## Uniaxial stress of Hf3Nb3C2N4 (C2/m) as a function of strain along [100] under uniaxial stress

This section describes a search for the strain along [100] under uniaxial stress that brings the uniaxial stress of Hf3Nb3C2N4 (C2/m) to 4.14 GPa, within a tolerance of 0.40 GPa. All runs used PBEsol in VASP. The setting can take only the values -1, -0.5, +0.5 and +1 %, and no other values were available for the calculations.

We started at +0.5 %, which gives 1.96 GPa. At this point the value is too low. It is known that more stretching needs more tensile stress. Following this, we chose +1 %, which gives 3.89 GPa. With this, the target of 4.14 GPa is met within the tolerance, and the search is finished after two runs.